Which strain along [11-20] under uniaxial stress gives GaInSe2 (R3m) a volume per atom of 25.985 Å³ within 0.030 Å³? Calculations with LDA in CP2K 2026.2 answer this. Runs are restricted to 0, +1.2, +2.4 and +3.6 %, with no intermediate settings possible.

We start at 0 % and obtain 25.779 Å³. Because stretching a crystal usually gives it more volume, a value that is too low points to +1.2 % as the next setting. That run gives 25.912 Å³. A straight line through the last two runs reaches the target at about +1.9 %. The nearest available setting is +2.4 %, which gives 26.038 Å³. The search ends without a match. The results at +1.2 % and +2.4 %, which are neighbours among the available settings, bracket 25.985 Å³, yet both fall outside the tolerance. +2.4 % comes closest, at 26.038 Å³. Linear interpolation puts the target near +1.9 %.